The question is which pressure gives Al3Ga3As2N4 (Amm2) a volume per atom of 12.898 Å³, within 0.100 Å³. It is answered by calculations with PBE, carried out in CP2K 2026.2. Calculations are available only at the following settings: 0, 5, 10 and 20 GPa.

A first calculation at 0 GPa gives 15.363 Å³. The next run uses 10 GPa and gives 13.927 Å³. This choice follows from the value so far being too high, since pressure lowers the volume per atom. A linear estimate from the last two runs puts the target at about 17.2 GPa. The closest setting available is 20 GPa, and it gives 12.956 Å³. As this falls within the tolerance, the search is complete.